Using LDA in SIESTA 5.4.2, I searched for the biaxial strain in the (001) plane that brings the mean nearest-neighbour distance of HfSi2SnO8 (I-4m2) to 1.6935 Å, within 0.0005 Å. The available settings are -1.5, -1, -0.5 and 0 %. No runs are possible between or beyond these values.

The first run, at −1 %, gave 1.6967 Å.

The value so far is too high. Since stretching a crystal usually moves its atoms apart, I moved to −1.5 %, which gave 1.6934 Å. Since this lies within the tolerance, no further runs were needed. The search took two runs in total.